## Screening crystals that contain silver by Young's modulus

Which of 10 crystals that contain silver has a Young's modulus of 93 GPa, within 5 GPa? The Young's modulus is calculated with PET-OMAD-S in UPET, one candidate at a time.

The candidates and their formation energies, as obtained in earlier calculations, are as follows.

```
candidate           formation energy (eV/atom)
AgRu3 (P4/mmm)                          0.3722
Mg2Cd3Ag3 (P-6m2)                      -0.1536
Al2CuAgS4 (I-42m)                      -0.7705
Ag3PS4 (I-42m)                         -0.1890
AgSe3 (P4/mmm)                          0.1192
AlCd2AgSe4 (I-42m)                     -0.5675
CuAg3I4 (P-43m)                        -0.2839
CuAgHgPbS4 (I-4)                       -0.1817
Ti2CuAg (P4/mmm)                       -0.0171
AgMo3 (P4/mmm)                          0.3989
```

Within crystals that contain silver, earlier results link a higher formation energy to a higher Young's modulus in most cases. Candidates are chosen with this in mind.

1. The search begins with Ti2CuAg, which gives 99 GPa.
2. That is too high, so a crystal with a lower formation energy comes next: Mg2Cd3Ag3, with a formation energy of -0.1536 eV/atom. It gives 92 GPa.

This crystal fits the requirement within the tolerance, which completes the search after two runs.